Using PBEsol in GPAW 26.7.0, candidates from 13 crystals of two elements are calculated in turn to find a mean nearest-neighbour distance of 2.44 Å, within 0.03 Å.

Candidates with their known mean atomic mass:

| candidate | mean atomic mass (u) |
|---|---|
| V2H (C2/m) | 34.30 |
| MnTe (NiAs type) | 91.27 |
| PtGe (zinc blende) | 133.86 |
| Co2Cu (P4/mmm) | 60.47 |
| TiS (I4_1md) | 39.96 |
| Al3S2 (R32) | 29.01 |
| SiSn7 (P-43m) | 107.38 |
| Si9Ge7 (Pm) | 47.57 |
| BaS2 (C2/c) | 67.15 |
| PdCl2 (Pnnm) | 59.11 |
| AgSn (P3m1) | 113.29 |
| InGe (NiAs type) | 93.72 |
| Mo4C3 (Cmmm) | 59.98 |

For crystals of two elements, earlier calculations found a larger mean nearest-neighbour distance mostly where the mean atomic mass is higher. The next candidate is picked on that basis.

Al3S2 is calculated first and gives 2.37 Å. Since the value is too low, TiS is tried next for its higher mean atomic mass of 39.96 u. It gives 2.45 Å. That matches the target of 2.44 Å within the tolerance. Search done after two runs.